Out of 12 films with (10-10) faces, I want one whose ionisation energy comes to 8.329 eV within 0.200 eV. The calculations use HSE06@PBE in GPAW, and I do them for one candidate at a time. Structural relaxation was done separately, with PBEsol, before the calculations reported here.

For each candidate, the band gap is known from earlier calculations:

```
candidate,crystal structure,film,band gap (eV)
CaLiP(10-10),P-62m,12.0 Å,1.571
GeC(10-10),wurtzite,"8.4 Å, H-capped",3.643
GaP(10-10),wurtzite,13.3 Å,2.012
BaSr2O3(10-10),P-3m1,12.8 Å,1.825
HgTe(10-10),P3_121,6.5 Å,1.050
Zn4Se3S(10-10),–,"14 Å, S at the surface",2.769
NaLi2H3(10-10),P-3m1,10.5 Å,3.037
BeO(10-10),wurtzite,7.0 Å,7.258
Al5GaN6(10-10),P31m,9.4 Å,4.111
Li2HfF6(10-10),P-31m,8.6 Å,9.687
SrCa2F6(10-10),P-3m1,13.6 Å,7.707
Al3In3SbAs3P2(10-10),P31m,12.4 Å,1.728
```

I picked the candidate using earlier results for films with (10-10) faces, where the ionisation energy is mostly higher when the band gap is larger.

The first calculation, for CaLiP(10-10), gives an ionisation energy of 3.294 eV. Since the result is below the target, I picked a crystal with a larger band gap: SrCa2F6(10-10), at 7.707 eV. It gives 8.883 eV. A straight line through the last two points gives a target band gap of roughly 7.099 eV. Among those left, BeO(10-10) is closest at 7.258 eV, and its result is 8.405 eV. The result meets the target value 8.329 eV, so this is the crystal I was looking for.